Task: find the biaxial strain in the (0001) plane that brings the maximum atomic spin moment of Mn4S3O3 (R32) to 4.19 μB (tolerance 0.01 μB). Method: r2SCAN, program: VASP. Before these calculations, the structures were relaxed with PBE. Admissible settings: -1.5, 0, +1.5 and +3 %. No intermediate values can be computed.

First run: 0 %, result 4.25 μB. The value is too high, and the direction is not yet known. A second run at +3 % gives 4.35 μB. The linear estimate from the last two runs is about −1.8 %. The next run is at the nearest setting, −1.5 %, and gives 4.19 μB. The deviation from the target 4.19 μB is within the tolerance. The search ends here.

The table below collects every run described so far, in the sequence in which they were performed.

```
strain (%)  max. spin moment of an atom (μB)
0                                       4.25
3                                       4.35
−1.5                                    4.19
```